In this exercise we ask at which pressure the lattice parameter a of Li6Br3N (Fm-3m) reaches 8.68 Å, within 0.05 Å. We answer the question with PBE calculations in Quantum ESPRESSO 7.5. Only 0, 4, 8, 12 and 16 GPa are available as settings for the runs, and any answer must be chosen from among them.

Our first run is at 8 GPa, and it comes out at 8.42 Å.
Our current result is too low, and we know that pressure usually shortens the lattice parameters. This tells us which side of the range to search, and the next run, with 0 GPa, gives 9.01 Å.
The linear estimate based on the last two runs is about 4.5 GPa. Since 4 GPa is the nearest setting we have, we run there and find 8.65 Å.
This meets the target of 8.68 Å within the tolerance, and the search is complete.